The aim of this search is to find the pressure at which the Drude plasma energy of Na (bcc) reaches 6.6 eV, within 0.1 eV. Each setting is checked by a calculation with PW91 in SIESTA. Calculations are limited to a fixed set of settings, namely 0, 2, 4 and 6 GPa.

A first calculation at 0 GPa yields 6.2 eV. With the starting setting at the edge of what is available and its result below the target, the search can only proceed in one direction. It moves to 4 GPa, where the calculation returns 7.0 eV. Drawing a straight line through the two most recent results puts the target near 2.0 GPa, so the next run uses the closest available setting, 2 GPa, and obtains 6.7 eV. This result lies within the tolerance around the target of 6.6 eV, so the search stops here after three runs.

The following table gathers the runs from the preceding steps, kept in the order in which they were made.

| pressure (GPa) | Drude plasma energy (eV) |
|---|---|
| 0 | 6.2 |
| 4 | 7.0 |
| 2 | 6.7 |